# Searching among single layers that contain sulfur for a particular electron affinity

The task: find among 12 single layers that contain sulfur one whose electron affinity is 5.44 eV, within 0.07 eV. I worked through the candidates one at a time with r2SCAN in GPAW.

Before choosing, it helps to look at the band gap of the candidates, which earlier calculations have already supplied. The table below gathers them.

```
candidate      band gap (eV)
VS2                     0.49
ZrHf3Se5S3              0.99
ZrHf2TiS8               1.14
Pt2SnTe2Se2S2           1.50
Al3TeSeS                2.15
Ga8Se5S3                2.58
ZrHf3SeS7               1.43
Ga8Te2Se5S              2.24
Mo2TeSe2S               1.44
PdS2                    1.38
Zr3Se2S4                1.31
Ge2Bi2S5                0.90
```

To pick the next candidate, I leaned on a pattern seen in earlier results for single layers that contain sulfur: where the band gap is larger, the electron affinity is mostly smaller.

I started with Zr3Se2S4, which gives 5.20 eV. Since the value is too low, I chose ZrHf2TiS8, with a band gap of 1.14 eV, which is smaller. The result is 5.48 eV. This is the crystal I was looking for, and the search ends after two runs.